Of 13 crystals that contain indium, one is sought whose mean nearest-neighbour distance is 2.69 Å, within 0.03 Å. Runs use MACE-MPA-0+D3(BJ) in MACE, one candidate after another.

The table lists the mean atomic mass of each candidate, which is already known.

```
candidate,mean atomic mass (u)
GaIn3Sb2As2 (P-4m2),101
Al2In2PN3 (Cm),45
Al2In2AsP3 (R3m),56
Al4InSb4P (I-4),74
GaInAsP (Cm),73
ScInO3 (R3c),42
AlIn2N3 (P3m1),50
AlGaIn2N4 (P3m1),48
Al3InO6 (Pc),29
Al3Ga2InP6 (Cm),43
GaIn3N4 (Pm),59
Sc2AlInN4 (Pmmm),36
InSb2Se4Br (C2/m),94
```

For crystals that contain indium, earlier results link a higher mean atomic mass with a larger mean nearest-neighbour distance in most cases. That trend steers the choice of candidate. First candidate: Al4InSb4P. It gives 2.53 Å. Too low. The next candidate should have a higher mean atomic mass, so InSb2Se4Br (94 u) is tried. It gives 2.69 Å. This is the crystal in question, and the search ends.